### Screening crystals of four elements for a target minimum direct gap

Aim: among 12 crystals of four elements, find one with a minimum direct gap of 3.02 eV, within 0.10 eV. Candidates are calculated one by one with r2SCAN in VASP.

Earlier calculations already provide the formation energies of the candidates, shown here:

| candidate | structure | formation energy (eV/atom) |
|---|---|---|
| Sc2Al3InN6 | Amm2 | -1.2941 |
| AlGaAsP | Pmm2 | -0.5785 |
| Na3YMgSe4 | P-43m | -1.3506 |
| MgZn3Cd2O6 | Cm | -1.6955 |
| BaMgI2F2 | Cm | -2.8383 |
| NaLiY2Se4 | Cm | -1.9617 |
| ZnPbSeS | P3m1 | -0.6346 |
| NaIn3Sb2Te2 | P-4m2 | -0.4846 |
| Zn2Pb3Se2S3 | Cm | -0.6719 |
| Ge3TeSeS | P3m1 | -0.1046 |
| Ge2BiSbS5 | Cm | -0.2426 |
| AgHgSbS3 | Cc | -0.2356 |

Since a higher formation energy has mostly meant a smaller minimum direct gap for crystals of four elements in earlier results, the next candidate is picked by its formation energy.

First candidate: Sc2Al3InN6, with a minimum direct gap of 2.19 eV. The result is too low. Next comes NaLiY2Se4, whose formation energy is lower (-1.9617 eV/atom). It gives 1.93 eV. Moving away from the target, NaLiY2Se4 shows that formation energy is not the only factor. The search goes on. To go up, the next choice is BaMgI2F2, whose formation energy of -2.8383 eV/atom is lower. It gives 3.05 eV. This crystal fits the target, so the search stops here.